Search for a specified elastic constant C13 among crystals that contain magnesium

Among 10 crystals that contain magnesium, a crystal with an elastic constant C13 of 44.89 GPa within 0.90 GPa is sought. The elastic constant C13 is obtained for one candidate after another from PET-MAD-S 1.6 calculations in UPET 0.3.1. For each candidate, the mean nearest-neighbour distance is already known from previous calculations and is listed below.

| candidate | mean nearest-neighbour distance (Å) |
|---|---|
| MgCuSe2 (P3m1) | 2.44 |
| Mg3Hg3Te4Se2 (P3m1) | 2.73 |
| K2Mg2SbP (P3m1) | 2.90 |
| Mg2PCl (P3m1) | 2.50 |
| MgGa2GeN4 (I-4) | 1.92 |
| MgSiO3 (R-3c) | 1.68 |
| CaMgNF (I-4m2) | 2.25 |
| Na2MgZnAs2 (P-4m2) | 2.75 |
| Mg2ZnHgTe4 (R3m) | 2.75 |
| Mg2Pb (CdI2 type) | 3.16 |

Among crystals that contain magnesium, a larger mean nearest-neighbour distance has in earlier results mostly gone with a lower elastic constant C13. The choice of candidates is guided accordingly. For MgGa2GeN4, the first candidate, the calculated elastic constant C13 is 134.05 GPa. Since the result exceeds the target, the next candidate should have a larger mean nearest-neighbour distance. This is Mg2Pb (3.16 Å), which gives 26.57 GPa. Drawing a straight line through the two most recent results gives a mean nearest-neighbour distance of roughly 2.95 Å. Among those left, K2Mg2SbP (2.90 Å) is nearest and yields 5.97 GPa. The value for K2Mg2SbP departs from the target in the direction opposite to that expected. Factors other than the mean nearest-neighbour distance are therefore involved. The search is continued. To raise the result, the next crystal has a smaller mean nearest-neighbour distance: MgCuSe2, at 2.44 Å. Its calculation gives 39.85 GPa. From a straight line through the previous two results, the target should lie at a mean nearest-neighbour distance of about 2.37 Å. The nearest remaining crystal, CaMgNF at 2.25 Å, gives 44.61 GPa. This is the crystal that was sought, and the search ends.